The target is a minimum direct gap of 0.69 eV, within 0.10 eV, among 10 crystals of four elements. Each candidate is calculated in turn with PBEsol, using GPAW 26.7.0.

The table lists the mean nearest-neighbour distance for each candidate, known from earlier calculations.

| candidate | structure | mean nearest-neighbour distance (Å) |
|---|---|---|
| Cs2Mg2SbP | P4mm | 3.05 |
| Cs2NaAlF6 | Fm-3m | 2.15 |
| NaZr2BiO6 | P4/mmm | 2.20 |
| HfGeSO2 | P4/mmm | 2.29 |
| BaHfP2O8 | P-3m1 | 1.70 |
| NbAlPb2O6 | Fm-3m | 2.10 |
| Sc2Al3InN6 | P31m | 1.95 |
| Zn2CdHgS4 | P3m1 | 2.38 |
| Zn6TeSeS4 | R3 | 2.35 |
| CaHf2PbO6 | Pmm2 | 2.11 |

In earlier results for crystals of four elements, crystals whose mean nearest-neighbour distance is larger mostly had a smaller minimum direct gap. The search follows this rule within the family.

A first calculation, for BaHfP2O8, yields 4.47 eV.

With the result too high, Zn6TeSeS4 is chosen for its larger mean nearest-neighbour distance of 2.35 Å. It returns 1.40 eV.

Linear estimate: a mean nearest-neighbour distance near 2.50 Å. The closest remaining candidate is Zn2CdHgS4, at 2.38 Å, with a result of 0.70 eV.

Here the crystal that was looked for is found, and no further candidates are needed.